## Tuning the mean nearest-neighbour distance of GaAlP2 (P3m1) by biaxial strain in the (0001) plane

The aim of this series is to determine at which biaxial strain in the (0001) plane the mean nearest-neighbour distance of GaAlP2 (P3m1) reaches 2.3557 Å, within 0.0030 Å. Calculations with PBE in Quantum ESPRESSO 7.5 are used to answer this. The available settings are limited to -2, -1, 0, +1 and +2 %, and calculations at intermediate values are not possible.

The initial run was made at -2 % and produced 2.3499 Å.

It is established that stretching a crystal usually moves its atoms apart. Given that the value so far is too low, the next setting to examine is 0 %, and its result is 2.3799 Å.

The target is bracketed by the runs at -2 % and 0 %. An intermediate setting, -1 %, gives 2.3646 Å.

The available settings do not permit a result within the tolerance. The results for -2 % and -1 %, which are adjacent, bracket the target of 2.3557 Å without either falling inside the tolerance. The setting -2 % comes nearest, with 2.3499 Å, and linear interpolation gives an estimate of about -1.6 % for the target.